Searching films that contain silicon for a given work function

The question is which of 10 films that contain silicon has a work function of 5.0 eV, within 0.1 eV. The work function is calculated for one candidate at a time with PBEsol in Quantum ESPRESSO 7.5.

The mean nearest-neighbour distance values below come from earlier calculations, one for each candidate.

| candidate | crystal structure | film | mean nearest-neighbour distance (Å) |
|---|---|---|---|
| ZrTiSi2(010) | Pmc2_1 | 10.3 Å | 2.5046 |
| TiSi2(100) | Fddd | 4.8 Å | 2.4481 |
| ZrCuSi2(100) | P4/nmm | 7.4 Å | 2.4455 |
| TiSiGe(110) | F222 | 8.4 Å | 2.5239 |
| BaSi2(11-20) | P6/mmm | 10.3 Å | 2.7208 |
| SiC(10-10) | NiAs type | 9.9 Å | 1.9885 |
| MgScPtSi(10-10) | P6_3mc | 11.2 Å | 2.5562 |
| Si2GeC(11-20) | R3m | 6.8 Å | 2.0534 |
| HfTiSi4(001) | P2/c | 8.4 Å | 2.5145 |
| TiNbSi2(010) | Immm | 8.9 Å | 2.5689 |

Earlier results show that, for films that contain silicon, those with a larger mean nearest-neighbour distance mostly have a smaller work function. The choice of candidates follows this. The first candidate is ZrTiSi2(010), with a work function of 3.8 eV. That falls short, so the next candidate is Si2GeC(11-20), with a smaller mean nearest-neighbour distance of 2.0534 Å. Its result is 4.6 eV. Since the result is too low, I moved to a crystal with a smaller mean nearest-neighbour distance, namely SiC(10-10) (1.9885 Å), which gives 6.0 eV. After three runs, the search ends without a match. Going by the results so far and the rule that guided the search, the crystal we want should have a mean nearest-neighbour distance between 1.9885 Å and 2.0534 Å, but none of the candidates left untried falls in that range. The closest result was that of Si2GeC(11-20), at 4.6 eV.